**Matching a wanted maximum gap near the Fermi level within carbon-doped crystals that contain nitrogen**

The task is to find, among 9 carbon-doped crystals that contain nitrogen, a crystal whose maximum gap near the Fermi level is 2.900 eV within 0.080 eV. Calculations with r2SCAN+rVV10 in the unnamed plane-wave code treat one candidate after another. The table lists the distance to the site's neighbours of every candidate, taken from earlier calculations.

\begin{tabular}{lrrr}
\hline
candidate & crystal structure & defect & mean distance to neighbours (Å) \\
\hline
BN & R3m & C-doped, cell of 64 atoms & 1.51 \\
Sc2InN3 & P-3m1 & C-doped, cell of 24 atoms & 2.29 \\
Li2MnN2 & P-3m1 & C-doped, cell of 45 atoms & 2.01 \\
Si3N4 & P6\_3/m & C-doped, cell of 42 atoms & 1.81 \\
CdSiN2 & Pna2\_1 & C-doped, cell of 32 atoms & 1.84 \\
Si2Ge3SnN8 & Pm & C-doped, cell of 28 atoms & 1.89 \\
Sc3Ga2InN6 & Cm & C-doped, cell of 24 atoms & 2.24 \\
GaAlN2 & P3m1 & C-doped, cell of 48 atoms & 1.95 \\
Si5GeN8 & Pm & C-doped, cell of 42 atoms & 1.82 \\
\hline
\end{tabular}

For carbon-doped crystals that contain nitrogen, previous calculations show a trend: as the distance to the site's neighbours rises, the maximum gap near the Fermi level mostly falls. A larger distance to the site's neighbours therefore suggests a smaller maximum gap near the Fermi level.

The first candidate is C-doped Sc3Ga2InN6, with a maximum gap near the Fermi level of 1.370 eV. Since the value falls short of the target, C-doped CdSiN2 follows, with a smaller distance to the site's neighbours of 1.84 Å. It yields 0.990 eV. The result for C-doped CdSiN2 moved away from the target, against the rule of thumb. So the distance to the site's neighbours is not all that counts, and the search continues. To raise the result, we choose C-doped BN, whose distance to the site's neighbours of 1.51 Å is smaller. The calculation gives 2.968 eV. This result lies within the tolerance, which identifies the crystal being searched for.